On the strain along [001] under uniaxial stress required for a chosen band gap in Ge2SiN4 (P2_1/m)

Using GPAW 26.7.0 at the PBE level, we search for the strain along [001] under uniaxial stress at which Ge2SiN4 (P2_1/m) attains a band gap of 2.538 eV, to within 0.020 eV. The settings considered here are limited to 0, +1, +2 and +3 %.

Starting at +3 %, we obtain 2.496 eV. With the extreme setting yielding an insufficient value in the first run, the remaining candidates all lie on a single side. The subsequent calculation at +1 % returns 2.633 eV.

A straight line through the last two runs reaches the target at approximately +2.4 %. The nearest available setting, +2 %, gives 2.571 eV. The search terminates without success. The settings +2 % and +3 %, which are neighbours in the available range, bracket 2.538 eV without either meeting the tolerance. Of these, +2 % comes closest, with 2.571 eV, and linear interpolation suggests approximately +2.4 %.